Among 12 crystals of space group P4/mmm that contain platinum, we want one whose basal-plane product of resistivity and mean free path is 6.2 ×10⁻¹⁶ Ω m², within 0.3 ×10⁻¹⁶ Ω m². The basal-plane product of resistivity and mean free path is calculated for each candidate in turn, with r2SCAN in the unnamed plane-wave code. For each candidate, the Fermi velocity from earlier calculations is listed below.

```
candidate  mean Fermi velocity (×10⁵ m/s)
NbCu2Pt                             3.428
NbPtRu2                             4.846
Pt3Ru                               3.769
CdPt                               10.664
Al2PtMo                             3.068
MgTaPt2                             6.678
Pt2WMo                              4.346
CuPt                                4.020
Al2PtW                              7.028
NiCu2Pt                             3.062
ZnPt                               11.946
TiAl2Pt                             4.197
```

The choice is guided by earlier results for crystals of space group P4/mmm that contain platinum, where a higher Fermi velocity usually came with a larger basal-plane product of resistivity and mean free path.

For the first candidate, TiAl2Pt, the basal-plane product of resistivity and mean free path is 20.8 ×10⁻¹⁶ Ω m².

The result is above target, so a lower Fermi velocity is called for. NiCu2Pt has 3.062 ×10⁵ m/s and comes out at 6.2 ×10⁻¹⁶ Ω m².

That matches the target of 6.2 ×10⁻¹⁶ Ω m², and the search ends with this crystal.